Which thickness of a film with (111) faces puts the mean nearest-neighbour distance of AuPt3 (Cu3Au type) at 2.8117 Å, within 0.0020 Å? Calculations with PBE in VASP settle it. Runs are only available at 4.6, 6.9, 9.3 and 11.6 Å.

Starting at 6.9 Å: 2.8047 Å.

Too low, but one run can't show which way to move. A second run at 9.3 Å: 2.8063 Å.

That moved the right way but too little. At 11.6 Å I get 2.8118 Å.

This is within the tolerance, and the search is done.